**Setting the transverse strain of Ba3Ti2SnO9 (Cmmm) by adjusting the strain along [100] under uniaxial stress**

At which strain along [100] under uniaxial stress does the transverse strain of Ba3Ti2SnO9 (Cmmm) come to 0.31 %, within 0.06 %? This is determined here with r2SCAN calculations carried out in the unnamed plane-wave code. For this question, the available settings are -2.4, -1.2, +1.2 and +2.4 %. Runs at any setting in between cannot be made.

The first calculation, at −2.4 %, gives 0.58 %. So far the value is too high. Since a crystal that is stretched in one direction usually shrinks across it, the next setting should lie on the side that corrects this, and +1.2 % was chosen. It gave −0.27 %.

A straight line through the last two results reaches the target at about −1.3 %. The nearest available setting is −1.2 %, which gives 0.28 %. The value now agrees with the target of 0.31 % within the tolerance, and the search is complete after three runs.